The task is to find, among 10 crystals of three elements, a crystal whose transverse speed of sound is 3.80 km/s, to within 0.09 km/s. Each candidate is calculated in turn with PBEsol in VASP 6.6.1.

Each candidate's volume per atom has been calculated before, and the values are summarised below.

| candidate | volume per atom (Å³) |
|---|---|
| GaHO2 (Pmn2_1) | 7.834 |
| ReMoO6 (P4mm) | 13.511 |
| AlGaCo (half-Heusler) | 14.553 |
| PbZrO3 (cubic perovskite) | 14.222 |
| NaYO2 (R-3m) | 13.663 |
| NbCo2Ag (Pm-3m) | 13.502 |
| InAlN2 (P-4m2) | 12.766 |
| Si3GeO8 (R-3) | 7.689 |
| ZnSnAs2 (R3m) | 25.009 |
| MgGeO3 (Pnma) | 9.253 |

Earlier results for crystals of three elements show that those with a larger volume per atom mostly have a lower transverse speed of sound, and this guides the choice of candidates.

1. The search starts with Si3GeO8, which gives 6.24 km/s.
2. Too high. AlGaCo, with a larger volume per atom of 14.553 Å³, comes next. It yields 2.85 km/s.
3. A linear estimate from the two most recent results suggests a volume per atom of roughly 12.629 Å³. The closest candidate left is InAlN2, at 12.766 Å³, which yields 3.78 km/s.

This matches the target within the tolerance, so this crystal is the one we were looking for.